We look for a crystal among 10 crystals of space group P3m1 whose maximum zone-centre phonon frequency without LO shift is 897.38 cm⁻¹, within 30.00 cm⁻¹. The maximum zone-centre phonon frequency without LO shift is calculated with SevenNet-0, using SevenNet, for one candidate after the other.

Earlier calculations give the mean nearest-neighbour distance for every candidate, as shown in the following table.

```
candidate    mean nearest-neighbour distance (Å)
Si2GeSn                                    2.468
Be3HgS4                                    2.139
NaLiSO                                     2.037
Ag2AuSn                                    2.892
AlB3Sb2N2                                  1.875
AlB3As2N2                                  1.827
Zn2Cd2TeSe3                                2.580
TaWCN                                      2.213
Al3AsP2                                    2.390
AlB3P2N2                                   1.780
```

The choice of candidate is guided by earlier results for crystals of space group P3m1, in which a larger mean nearest-neighbour distance mostly came with a lower maximum zone-centre phonon frequency without LO shift.

First, we calculate Si2GeSn. The result is 344.49 cm⁻¹. Since the result is below the target, we look for a smaller mean nearest-neighbour distance. AlB3Sb2N2, at 1.875 Å, gives 1129.66 cm⁻¹. From a linear estimate, a mean nearest-neighbour distance of about 2.050 Å should hit the target. Of the remaining crystals, NaLiSO is closest at 2.037 Å, and its result is 880.90 cm⁻¹. With a result this close to 897.38 cm⁻¹, this crystal is the answer, found after three runs.